Which of the crystals with the zinc-blende structure has the minimum direct gap I want?

Which of 11 crystals with the zinc-blende structure has a minimum direct gap of 3.37 eV, within 0.10 eV? I calculated the minimum direct gap with PBE+SOC in Elk 10.4.9, one candidate at a time. The geometries were relaxed beforehand, using PBE. Here is the mean atomic mass of each candidate, known in advance:

<table>
<tr><th>candidate</th><th>mean atomic mass (u)</th></tr>
<tr><td>GaN</td><td>42</td></tr>
<tr><td>SiC</td><td>20</td></tr>
<tr><td>TiGe</td><td>60</td></tr>
<tr><td>SnC</td><td>65</td></tr>
<tr><td>MgS</td><td>28</td></tr>
<tr><td>SiGe</td><td>50</td></tr>
<tr><td>BP</td><td>21</td></tr>
<tr><td>MgTe</td><td>76</td></tr>
<tr><td>CdTe</td><td>120</td></tr>
<tr><td>AlP</td><td>29</td></tr>
<tr><td>AgI</td><td>117</td></tr>
</table>

In earlier results for crystals with the zinc-blende structure, a higher mean atomic mass is mostly paired with a smaller minimum direct gap. I used that pattern to decide which candidate to try.

The first candidate is SnC, and its minimum direct gap comes out as 0.60 eV. Since the value is too low, I chose SiC, with a mean atomic mass of 20 u, which is lower. The result is 4.53 eV. The linear estimate from the last two results is a mean atomic mass of about 33 u. AlP, with 29 u, is nearest among those left and gives 3.07 eV. A linear estimate points to a mean atomic mass of roughly 27 u. Among the remaining crystals, MgS is closest at 28 u, and its result is 3.34 eV. So this is the crystal the search was meant to find.